### Finding a target maximum zone-centre phonon frequency without LO shift among crystals that contain chlorine

Target maximum zone-centre phonon frequency without LO shift: 993.97 cm⁻¹, within 10.00 cm⁻¹. Candidates: 11 crystals that contain chlorine. Calculated one by one, r2SCAN+D4, the unnamed code. Each candidate already has a calculated mean nearest-neighbour distance. The values are below.

| candidate | structure | mean nearest-neighbour distance (Å) |
|---|---|---|
| RbCl | rock salt | 3.2950 |
| AcCl3 | P6_3/m | 3.0157 |
| CsCl | rock salt | 3.4894 |
| Bi2SCl2O | P-4m2 | 2.7676 |
| Rb4Br3Cl | Im-3m | 3.5213 |
| K4Br3Cl | Im-3m | 3.3874 |
| Cs4Br3Cl | Im-3m | 3.6914 |
| AgCl | rock salt | 2.7571 |
| CaCl2 | Pnnm | 2.7344 |
| KCl | rock salt | 3.1345 |
| KClO3 | P2_1/m | 1.7474 |

Earlier results on crystals that contain chlorine: as the mean nearest-neighbour distance rises, the maximum zone-centre phonon frequency without LO shift mostly falls. A larger mean nearest-neighbour distance usually means a lower maximum zone-centre phonon frequency without LO shift. This guides which candidate to try.

First candidate: KCl. Maximum zone-centre phonon frequency without LO shift: 148.72 cm⁻¹. This is below the target, so a crystal with a smaller mean nearest-neighbour distance is next: KClO3, with 1.7474 Å. It gives 991.70 cm⁻¹. That matches the target of 993.97 cm⁻¹. This is the crystal we looked for.